## Finding a target minimum direct gap among crystals of space group I4/m

Search among 10 crystals of space group I4/m for a minimum direct gap of 3.54 eV, tolerance 0.10 eV. Each candidate run separately with mBJ in VASP 6.6.1. Crystal structures: relaxed with PBE first. The values here were calculated on those.

Known mean atomic mass for each candidate:

| candidate | mean atomic mass (u) |
|---|---|
| HfCd2PbO6 | 71 |
| Sr2MgWO6 | 48 |
| Sr2ZrTiO6 | 41 |
| SnO2 | 50 |
| Sr2TaGaO6 | 52 |
| HfCd2SnO6 | 62 |
| Sr2HfSnO6 | 57 |
| Sr2SnPbO6 | 60 |
| Sr2ScNbO6 | 41 |
| HfTiPb2O6 | 74 |

Among crystals of space group I4/m, earlier results link a higher mean atomic mass to a smaller minimum direct gap in most cases. The choice follows this.

1. Began with Sr2SnPbO6, which gives 1.62 eV.
2. Under target, so lower mean atomic mass next. Candidate Sr2ZrTiO6, mean atomic mass 41 u. Result: 3.55 eV.

That matches the target of 3.54 eV. This is the crystal we looked for.